# Screening manganese-doped crystals that contain silicon for a wanted substitution energy

Which of these 12 manganese-doped crystals that contain silicon has a substitution energy of -0.38 eV, to within 0.09 eV? We work through them one at a time with PBE in the unnamed code.

From earlier calculations we already know the distance to the site's neighbours of every candidate. Here they are:

| candidate | crystal structure | defect | mean distance to neighbours (Å) |
|---|---|---|---|
| GaCuSiO4 | Cc | Mn-doped, cell of 42 atoms | 2.048 |
| V3Co2NiSi3 | P3m1 | Mn-doped, cell of 36 atoms | 2.362 |
| HfTiSi2 | P2_1/m | Mn-doped, cell of 32 atoms | 2.632 |
| Ru2SiGe | P2_1 | Mn-doped, cell of 32 atoms | 2.730 |
| SiGe6C | P3m1 | Mn-doped, cell of 32 atoms | 2.401 |
| Zr2HfTiSi4 | Pm | Mn-doped, cell of 32 atoms | 2.644 |
| CoPtSi2 | Pmc2_1 | Mn-doped, cell of 32 atoms | 2.545 |
| Ti3NbSi8 | Cm | Mn-doped, cell of 24 atoms | 2.614 |
| CoNiSi3Ge | R3m | Mn-doped, cell of 24 atoms | 2.363 |
| Ni5Pt3Si8 | Pm | Mn-doped, cell of 32 atoms | 2.545 |
| Ti2CoNiSi8 | Cmmm | Mn-doped, cell of 24 atoms | 2.551 |
| TiNbSiGe | Cm | Mn-doped, cell of 32 atoms | 2.824 |

For manganese-doped crystals that contain silicon, earlier results show a substitution energy that is mostly higher where the distance to the site's neighbours is larger. We let this guide which candidate to try.

We start with Mn-doped CoPtSi2, which gives 0.59 eV. The result is above the target. We move to a smaller distance to the site's neighbours and pick Mn-doped V3Co2NiSi3 (2.362 Å), which gives -0.28 eV. Too high. The next candidate is Mn-doped GaCuSiO4, with a smaller distance to the site's neighbours of 2.048 Å, and it gives -1.09 eV. Closing this search with no result. The distance to the site's neighbours we need lies between 2.048 Å and 2.362 Å, judging from the results and from the rule we used to choose candidates. There is no candidate left untried in that range. Our best result was -0.28 eV, obtained for Mn-doped V3Co2NiSi3.